A net spin moment per atom of 0.19 μB is wanted, within 0.04 μB. The candidates are 11 crystals of four elements. Each is calculated in turn, with PBE in SIESTA 5.4.2. The crystal structures were relaxed beforehand with PBEsol. This is a different method.

Values of density of states near the Fermi level from earlier calculations are available for all candidates. They are shown here.

| candidate | structure | DOS within 0.2 eV of the Fermi level (states/eV per atom) |
|---|---|---|
| Ba2RuPbO6 | P4/mmm | 0.189 |
| MnCrB7C | Pm | 0.277 |
| Ti2Si3Sn2C3 | P3m1 | 0.552 |
| FeNi2Pd2Pt | C2 | 0.979 |
| CdFeTeSe | R3m | 1.162 |
| InCo3CuAg | P3m1 | 1.398 |
| Mn3In2Ru3C2 | P-4m2 | 0.691 |
| MnCoSn2O6 | R3 | 0.621 |
| Fe2CoPt2Ir3 | Pmm2 | 0.974 |
| Mn2CuAgSb2 | P-4m2 | 0.477 |
| Sr2MnCoO6 | P4/mmm | 0.567 |

For crystals of four elements, earlier results indicate that density of states near the Fermi level and net spin moment per atom mostly rise together. The candidates are chosen with this in mind.

A first calculation is made for CdFeTeSe. It gives 0.98 μB. The result is too high. A lower density of states near the Fermi level is therefore sought. Mn2CuAgSb2 is chosen (0.477 states/eV per atom), and it gives 0.00 μB. A linear estimate points to a density of states near the Fermi level of about 0.610 states/eV per atom. Among the remaining crystals, MnCoSn2O6 is closest (0.621 states/eV per atom). For it, 0.19 μB is found. This is the crystal that was looked for, and the search ends.